The task is to pick, from 11 crystals of three elements, the one whose minimum direct gap is 1.0 eV within 0.2 eV. We work through the candidates one by one, using PBEsol+D3 in SIESTA.

Here is the mean nearest-neighbour distance for each candidate, as found in earlier calculations.

\begin{tabular}{lr}
\hline
candidate & mean nearest-neighbour distance (Å) \\
\hline
GaAlSb2 (P3m1) & 2.65 \\
CdZnS2 (R3m) & 2.36 \\
AlGa2Sb3 (P3m1) & 2.65 \\
AlInAs2 (R3m) & 2.50 \\
Zn4Te3S (Pmm2) & 2.47 \\
SrCaS2 (P4/mmm) & 2.89 \\
MgBe2N2 (P-3m1) & 1.85 \\
Al3AsP2 (Imm2) & 2.38 \\
Ba2GeO4 (I4/mmm) & 2.15 \\
Mg5ZnO6 (C2/m) & 2.10 \\
CaSi2O5 (C2/c) & 1.74 \\
\hline
\end{tabular}

Earlier results for crystals of three elements show that those with a larger mean nearest-neighbour distance mostly have a smaller minimum direct gap. We can use this to guide our choice. Starting with Al3AsP2, we get a minimum direct gap of 1.5 eV. To bring the value down toward the target, we try Zn4Te3S, with a larger mean nearest-neighbour distance of 2.47 Å. The result is 1.1 eV. We are now close enough to the target of 1.0 eV, and this crystal is the one we wanted.